Finding a crystal with a set transverse speed of sound among crystals that contain platinum

We searched 13 crystals that contain platinum for one with a transverse speed of sound of 1.27 km/s (within 0.06 km/s). Candidates were calculated one after another with PET-OMat-S in UPET 0.3.1.

Each candidate's volume per atom had been calculated earlier. These values are given below.

```
candidate,structure,volume per atom (Å³)
TiPt6Si2,P-6,15.2
Ta8Ni3Pt,P422,16.2
LiInPtPb,F-43m,20.0
FeCoNiPt,Pmmm,12.4
FePtSi2,P2_1,12.7
TiAlPt2,P4/mmm,15.1
PtSn3Se2S6,R-3m,24.6
Pd4PtRuBi6,R-3,22.9
Fe3CoNi5Pt3,Pmm2,12.4
PtPb3P2,P1,26.5
Pt2SiGe,Pmma,15.8
AlPtPb,Imma,20.1
ZrPtSi2,Pmma,16.6
```

We used a trend from earlier results for crystals that contain platinum: those with a larger volume per atom mostly have a lower transverse speed of sound.

We started with Pt2SiGe, which gave 1.90 km/s.

This was too high, so a crystal with a larger volume per atom came next: AlPtPb, whose volume per atom is 20.1 Å³. It gave 1.30 km/s.

AlPtPb gave 1.30 km/s, which met the target. That was two runs in total.